Here the aim is to find, among 11 crystals that contain hafnium, one with a density of states near the Fermi level of 0.26 states/eV per atom, within 0.02 states/eV per atom. The calculations use PBE in CP2K and cover one candidate at a time. Below, the volume per atom of each candidate is given. All values stem from earlier calculations.

```
candidate   structure  volume per atom (Å³)
ZrHf2C2N         P3m1                12.434
HfTiNb2N4        Pmm2                10.680
Zr4Hf3Sn         Pmm2                23.023
Hf5B4C           R-3m                13.745
LaHfFe4Si4       C2/m                14.867
ZrHf3C2N2        C2/m                12.225
HfTaN2          P-6m2                11.034
HfC2           P6/mmm                 9.569
Hf2WMoN4         C2/m                10.903
HfTiSiGe         Pmm2                17.058
HfPt             Cmcm                18.816
```

For crystals that contain hafnium, a larger volume per atom mostly goes with a higher density of states near the Fermi level. The search uses this as a guide.

The first calculation is for LaHfFe4Si4. Its density of states near the Fermi level is 0.78 states/eV per atom. This lies above the target. A crystal with a smaller volume per atom is tried next: HfC2, at 9.569 Å³. The result is 0.27 states/eV per atom. The value is close enough to 0.26 states/eV per atom. This crystal is therefore the answer.